The task is to find the pressure that brings the lattice parameter a of Al3Ga2InN6 (Cm) to 11.708 Å, within 0.020 Å. Each run is a calculation with PBE in VASP 6.6.1. Only the settings 0, 4, 8 and 16 GPa can be computed. Values between them are not available.

The search starts at 0 GPa, which gives 11.863 Å.

The current value is too high. We recall that pressure usually shortens the lattice parameters. This points to 4 GPa as the next setting, and the calculation gives 11.775 Å.

A linear estimate from the last two results points to about 7.0 GPa. We take the closest setting, 8 GPa, and obtain 11.694 Å.

This is within the tolerance. No further run is needed.